## Identification of a crystal with the required band gap among crystals of four elements

From 14 crystals of four elements, a crystal with a band gap of 4.2 eV, within 0.1 eV, is to be found. Candidates are calculated singly with B3LYP in VASP 6.6.1. The calculations were based on structures previously relaxed with r2SCAN. For each candidate, the known mean atomic mass is given in the following table.

| candidate | structure | mean atomic mass (u) |
|---|---|---|
| Zr2HfPb3Se9 | P3m1 | 112.89 |
| BaTi2SnO7 | Imma | 42.16 |
| TaNbAl2O8 | C2 | 37.98 |
| GaSnBO4 | Pnma | 37.61 |
| Ba2TaAlO6 | Fm-3m | 57.86 |
| HfTi2SiO8 | Pmmm | 35.86 |
| Y2VPO8 | I-4m2 | 32.31 |
| Sc4MnZnSe8 | F-43m | 66.57 |
| Cd8TeSe3S4 | P3m1 | 87.00 |
| BaTiSO2 | P4/mmm | 49.85 |
| BaZrTi2O7 | Imma | 39.66 |
| AlGaAg2S4 | I-4 | 55.09 |
| Ba2ScTaO6 | Pmm2 | 59.66 |
| Zn4Te2SeS | P3m1 | 78.47 |

Earlier results for crystals of four elements show that those with a higher mean atomic mass mostly have a smaller band gap. This is used to guide the choice of candidates.

AlGaAg2S4 is calculated first, giving 3.0 eV.

This is too low, so a crystal with a lower mean atomic mass is taken next: GaSnBO4, with 37.61 u. It gives 4.5 eV.

The linear estimate based on the last two results is a mean atomic mass of 41.11 u. BaTi2SnO7, with 42.16 u, is the closest candidate left, and 3.0 eV is obtained.

Since the value is too low, TaNbAl2O8 is calculated next for its lower mean atomic mass of 37.98 u. The result is 4.6 eV.

Too high. A higher mean atomic mass is chosen next, that of BaZrTi2O7 (39.66 u), which yields 4.2 eV.

The crystal sought is thus identified after five runs.